Using MACE-MPA-0 in MACE, we calculate the maximum zone-centre phonon frequency without LO shift of 11 crystals that contain zirconium one by one until we find a maximum zone-centre phonon frequency without LO shift of 1000.1 cm⁻¹ within 20.0 cm⁻¹. From earlier calculations we have the following values of mean nearest-neighbour distance for the candidates.

```
candidate           mean nearest-neighbour distance (Å)
ZrSi2GeO8 (C2)                                    1.674
Ba4MgZr5O15 (Cmmm)                                2.240
ZrCrCu6 (Pmm2)                                    2.587
Ca2ZrSnO6 (P4/mmm)                                2.212
Zr2TiMo2N5 (R-3m)                                 2.213
ZrAl2O5 (Cmcm)                                    1.902
ZrTi3Si4 (Pm)                                     2.497
SrZrTiPbO6 (Pmm2)                                 2.071
Zr2Nb4C3N3 (P3m1)                                 2.243
CaCeZr2O7 (Imma)                                  2.155
Sr2ZrPbO6 (Fm-3m)                                 2.273
```

Earlier results for crystals that contain zirconium show that those with a larger mean nearest-neighbour distance mostly have a lower maximum zone-centre phonon frequency without LO shift. We use this to decide which candidate to try next.

The first candidate is SrZrTiPbO6, and its maximum zone-centre phonon frequency without LO shift comes out as 736.4 cm⁻¹. As the value falls short of the target, the next candidate is chosen with a smaller mean nearest-neighbour distance. This is ZrSi2GeO8 (1.674 Å), which yields 1003.7 cm⁻¹. This is the crystal that meets the target of 1000.1 cm⁻¹, so the search is complete.